Tuning the density of states near the Fermi level of WN (WC type) through the share of N replaced by P

I looked for the share of N replaced by P at which WN (WC type) has a density of states near the Fermi level of 0.405 states/eV per atom, within 0.007 states/eV per atom. The runs used vdW-DF2 in SIESTA. The structures were relaxed first, with r2SCAN. These calculations used them as they were. We can only run it at 0, 33.3, 66.7, 83.3 and 100 %.

The starting point was 0 %, which gave 0.549 states/eV per atom. My first run was at an end of the range. The value came out too high. That leaves settings on one side only, so I moved to 33.3 %. It gives 0.506 states/eV per atom. Still short of the target, though the direction was right. I tried 66.7 % next. The result was 0.495 states/eV per atom. The value moved the right way but didn't get there. So I pushed on to 83.3 %, which gave 0.459 states/eV per atom. Right direction, not far enough. I moved on to 100 %, and got 0.403 states/eV per atom. This lies within the tolerance of the target. The search took five runs.